### Searching crystals of space group Amm2 for a given minimum direct gap

The question is which of 8 crystals of space group Amm2 has a minimum direct gap of 4.542 eV, within 0.030 eV. To answer it, the minimum direct gap is calculated with G0W0@LDA in ABINIT, one candidate after the other. All geometries had been relaxed with PBEsol prior to the calculations reported here. Already available for all candidates is the mean atomic mass, shown in the table.

```
candidate	mean atomic mass (u)
RbNbO3	45.27
Al3InP4	39.96
BaTiO3	46.64
PbTiO3	60.61
LiNbO3	29.57
NaNbO3	32.78
KNbO3	36.00
SrTiO3	36.70
```

Among crystals of space group Amm2, a higher mean atomic mass mostly goes with a smaller minimum direct gap, according to earlier results. The search uses this to choose the next candidate.

We start with BaTiO3, which gives 4.175 eV. The value falls short of the target, so the next choice is Al3InP4, whose mean atomic mass is lower at 39.96 u. Its result is 2.197 eV. Against expectation, Al3InP4 gives a value further from the target, so the mean atomic mass is only part of the picture. The search continues. Since the value is too low, we turn to LiNbO3, with a lower mean atomic mass of 29.57 u. The result is 5.095 eV. A linear estimate from the last two results places the target near a mean atomic mass of 31.55 u. The closest remaining candidate is NaNbO3 (32.78 u), which yields 4.556 eV. With this result, the search has found its crystal after four runs.